Calculations with PET-OMat-S in UPET 0.3.1, made for one candidate at a time, are used to identify which of 14 crystals that contain phosphorus has a Debye temperature of 568 K, within 10 K. The following table lists the mean nearest-neighbour distance of each candidate, known from earlier calculations.

| candidate | structure | mean nearest-neighbour distance (Å) |
|---|---|---|
| Pd2Sb2PCl | P2_1 | 2.539 |
| Ru4AsP | P4mm | 2.313 |
| B4Sb2AsP | Pm | 2.068 |
| Al2SbP | Pmm2 | 2.478 |
| Al3As2P | Cm | 2.425 |
| Ca3Ag3AsP2 | P3 | 2.793 |
| VRe3P4 | Pmm2 | 2.401 |
| Ga2TlP3 | I-4m2 | 2.438 |
| RuP2 | Pnnm | 2.288 |
| La5As4P | Immm | 3.070 |
| Al2Ga2InP5 | R3m | 2.395 |
| Al4SbAsP2 | R3m | 2.437 |
| Al5GaAs3P3 | Cm | 2.411 |
| B4PN3 | Pm | 1.624 |

Among crystals that contain phosphorus, a larger mean nearest-neighbour distance has mostly gone with a lower Debye temperature in earlier results. The choice of candidate follows this.

As a starting point, Ga2TlP3 is calculated, giving a Debye temperature of 305 K. A smaller mean nearest-neighbour distance is needed after this low result, and B4Sb2AsP, at 2.068 Å, is calculated next, giving 573 K. In total two runs were needed to find the crystal that was looked for.